To find the share of Zn replaced by Hg giving ZnS (zinc blende) a lattice parameter a of 5.5616 Å (tolerance 0.0300 Å), a series of PBE calculations was carried out in GPAW 26.7.0. Calculations are available only at 0, 25, 50, 75 and 100 %.

Starting at 100 %, the result is 6.0035 Å.
A value above the target from the first run, taken at an end of the range, leaves only one direction open. Next in that direction is 75 %, with a result of 5.8571 Å.
A linear estimate from the last two runs puts the target at roughly 25 %. The closest setting available is 25 %, and it gives 5.5774 Å.
This meets the target within the tolerance, so the search is complete after three runs.

Each calculation mentioned above appears in the following table, ordered as it was run.

| share replaced (%) | a (Å) |
|---|---|
| 100 | 6.0035 |
| 75 | 5.8571 |
| 25 | 5.5774 |